## Crystals with the rock-salt structure: screening by shear modulus

Which of these 8 crystals with the rock-salt structure reaches a shear modulus of 72 GPa within 5 GPa? Running them in turn with rSCAN in VASP. Below is the mean nearest-neighbour distance for every candidate, taken from earlier calculations.

```
candidate  mean nearest-neighbour distance (Å)
TiN                                       2.12
BaTe                                      3.54
CaO                                       2.40
ZrN                                       2.29
HfN                                       2.25
MgO                                       2.09
CdO                                       2.36
ZrAs                                      2.73
```

For crystals with the rock-salt structure, a larger mean nearest-neighbour distance mostly goes with a lower shear modulus. That is from earlier results. We use it to pick the next candidate.

First candidate: ZrN. Shear modulus: 161 GPa. The value is too high. With a larger mean nearest-neighbour distance of 2.73 Å, ZrAs is next and gives 69 GPa. This is the crystal we were looking for. The search ends.